The task: find, among 13 crystals that contain calcium, a crystal whose band gap is 1.7 eV within 0.2 eV. We run PBEsol in Quantum ESPRESSO, one candidate at a time.

This table gives the known mean atomic mass for every candidate.

| candidate | structure | mean atomic mass (u) |
|---|---|---|
| SrCaCr2O5 | Pmmm | 34.6 |
| BaCaSn2O6 | Amm2 | 51.1 |
| Ca3PbO | Pm-3m | 68.7 |
| Ca2Sn | antifluorite | 66.3 |
| Ba2SrCaTi4O12 | I4/mmm | 39.3 |
| CaLi2GeO4 | I-42m | 23.8 |
| CaAgO2 | Cmme | 45.0 |
| BaCaRuO4 | I4mm | 48.9 |
| CaHF | half-Heusler | 20.0 |
| CaRuPbO4 | I4mm | 58.9 |
| SrCaH4C2Cl2O6 | Cm | 20.2 |
| CaNbNO2 | P4mm | 35.8 |
| Ca3MgOF6 | Pmn2_1 | 25.0 |

Earlier results for crystals that contain calcium show that those with a higher mean atomic mass mostly have a smaller band gap. We use this to choose the next candidate.

1. First up is Ca3MgOF6, which gives 4.8 eV.
2. Since that is too high, we choose BaCaSn2O6, with a higher mean atomic mass of 51.1 u, and obtain 1.1 eV.
3. Drawing a line through the last two points, the target sits near a mean atomic mass of 46.9 u. CaAgO2 comes closest with 45.0 u and gives 0.0 eV.
4. That run for CaAgO2 moved away from the target. Mean atomic mass does not settle it by itself, and we carry on. Since that is too low, we choose CaNbNO2, with a lower mean atomic mass of 35.8 u, and obtain 1.6 eV.

This is the crystal we were after, found after four runs.